**Finding the pressure at which NiPt2Ge2 (Amm2) reaches a wanted volume per atom**

For NiPt2Ge2 (Amm2), we ask which pressure gives a volume per atom of 15.229 Å³, with a tolerance of 0.030 Å³, and answer it with PBEsol runs in CP2K 2026.2. Runs can be performed at 0, 2.5, 5 and 7.5 GPa, but not at any intermediate setting.

Our first run is at 2.5 GPa and gives 15.006 Å³.

The result so far is too low. Since pressure lowers the volume per atom, we move to 0 GPa, which gives 15.228 Å³.

The result falls within the tolerance, and no further runs are needed.